### Finding the thickness of a film with (11-20) faces that gives Nb2CO (P-6m2) the work function we want

Which thickness of a film with (11-20) faces gives Nb2CO (P-6m2) a work function of 3.87 eV, to within 0.02 eV? We find out by calculating with LDA in SIESTA. We don't relax the structures in these runs. That step uses PBE, a different method, and happens first. The runs are limited to 4.5, 6, 7.5 and 9 Å, and nothing in between.

At 7.5 Å, our first calculation gives 3.93 eV. That lands above the target. To see which way to go, we run a second time at 9 Å and get 3.96 eV. We went the wrong way, so the next run is at 4.5 Å, on the other side. It gives 3.65 eV. The target falls between what we get at 4.5 Å and at 7.5 Å. We try 6 Å, in between, and it gives 3.87 eV. That is within the tolerance, so we stop here after four runs.